Screening of crystals of three elements for a target value of refractive index

A crystal with a refractive index of 3.1, within a tolerance of 0.1, is sought among 16 crystals of three elements. Calculations are performed one crystal at a time, with PBE in VASP. The minimum direct gap of each candidate is known from earlier calculations and is listed below.

<table>
<tr><th>candidate</th><th>minimum direct gap (eV)</th></tr>
<tr><td>Mg3CdSe4 (P-43m)</td><td>1.930</td></tr>
<tr><td>HfSi3O8 (P3)</td><td>5.010</td></tr>
<tr><td>Al2InN3 (Cmc2_1)</td><td>2.161</td></tr>
<tr><td>SrCa2F6 (I4/mmm)</td><td>7.027</td></tr>
<tr><td>Mg2ZnO3 (P-3m1)</td><td>2.981</td></tr>
<tr><td>Sc2InN3 (Immm)</td><td>1.629</td></tr>
<tr><td>Si5SnC6 (P31m)</td><td>2.469</td></tr>
<tr><td>LuInO3 (P3m1)</td><td>1.776</td></tr>
<tr><td>Na2TeO4 (Fddd)</td><td>2.371</td></tr>
<tr><td>LiAgCl2 (Pmn2_1)</td><td>2.390</td></tr>
<tr><td>AlPO4 (I-4)</td><td>5.654</td></tr>
<tr><td>SnSiO4 (Pnc2)</td><td>2.197</td></tr>
<tr><td>Mg2SnO4 (spinel)</td><td>1.905</td></tr>
<tr><td>ScInO3 (R32)</td><td>2.975</td></tr>
<tr><td>Ga3InO6 (R3)</td><td>1.975</td></tr>
<tr><td>ZrSi2N4 (I-42d)</td><td>3.181</td></tr>
</table>

The choice of candidates is guided by earlier results for crystals of three elements, in which a larger minimum direct gap mostly goes with a lower refractive index.

SrCa2F6 was calculated first and yielded 1.5. As the last result is too low, LuInO3, with a smaller minimum direct gap (1.776 eV), was calculated next and gave 2.2. To bring the value up, the next pick had a smaller minimum direct gap. It was Sc2InN3, whose minimum direct gap was 1.629 eV, and the result was 3.1. With this result inside the tolerance, the search among the crystals was concluded after three runs.